Exercise: at which share of Zr replaced by Ti does the lattice parameter a of ZrN (rock salt) reach 3.18 Å, within 0.01 Å? We answer this with calculations using PBE in VASP 6.6.1. A calculation is possible at 0, 33.3, 66.7 and 100 %, but at no other setting.

We start at 100 %. The result is 3.00 Å. Since the first run sits at the end of the range and gives a value that is too low, only one direction is open. We try 66.7 %. This gives 3.09 Å.

The last two runs define a straight line. On it, the target lies at roughly 33 %. The closest setting we can use is 33.3 %, which gives 3.18 Å. That is within the tolerance, and no further run is needed.